# Searching crystals that contain arsenic for a given band gap

Using HSE06@PBE in GPAW 26.7.0, we calculate the band gap of 12 crystals that contain arsenic one after the other until one reaches 0.8 eV within 0.1 eV. A relaxation with PBEsol precedes these calculations and fixes the crystal structures.

We know the mean atomic mass of all candidates in advance, as the table below shows.

\begin{tabular}{lrr}
\hline
candidate & structure & mean atomic mass (u) \\
\hline
B2SbAs & R3m & 55 \\
Al4Ga2As5P & P3m1 & 54 \\
BaLiAs & P6\_3/mmc & 73 \\
InAsOF5 & C2/m & 38 \\
Al5Sb3As2 & Imm2 & 65 \\
AlGaSbAs & I2\_12\_12\_1 & 73 \\
Ga5InAs4P2 & R3 & 69 \\
Al3AsP2 & I-4m2 & 36 \\
LiAsO3 & R-3c & 26 \\
Sr2AsI & R-3m & 94 \\
Nb2AsPO8 & Pc & 35 \\
LaAlAsP & Pmm2 & 68 \\
\hline
\end{tabular}

The choice of the next candidate follows a trend seen in earlier results for crystals that contain arsenic: a higher mean atomic mass mostly comes with a smaller band gap.

A first calculation, for Al3AsP2, returns 2.2 eV. The value lies above the target. We therefore choose LaAlAsP, with a higher mean atomic mass of 68 u, and obtain 0.8 eV. The result meets the target of 0.8 eV, so this crystal is the one sought.